Finding the shear strain between [1-100] and [11-20] that gives CoNiRuSi6 (P3m1) a chosen mean nearest-neighbour distance

The aim is to find the shear strain between [1-100] and [11-20] at which CoNiRuSi6 (P3m1) has a mean nearest-neighbour distance of 2.3351 Å, to within 0.0005 Å. Each trial setting is calculated with PET-OMat-S using UPET. Runs are available at 0, +1.8, +3.6 and +5.4 % and at no other settings.

At 0 %, the starting point, the calculation yields 2.3382 Å. With the first run at a limit of the range and its value too high, the remaining choices all lie on one side. The run at +3.6 % yields 2.3321 Å.

From the last two results, a linear estimate places the target at roughly +1.8 %. The run at +1.8 %, the nearest available setting, yields 2.3351 Å. The target is reached at +1.8 %, where the result is 2.3351 Å. In total the search needed three runs.

The following table gathers the runs described above, kept in the order in which they were done.

```json
[
  {"strain (%)": 0, "mean nearest-neighbour distance (Å)": 2.3382},
  {"strain (%)": 3.6, "mean nearest-neighbour distance (Å)": 2.3321},
  {"strain (%)": 1.8, "mean nearest-neighbour distance (Å)": 2.3351}
]
```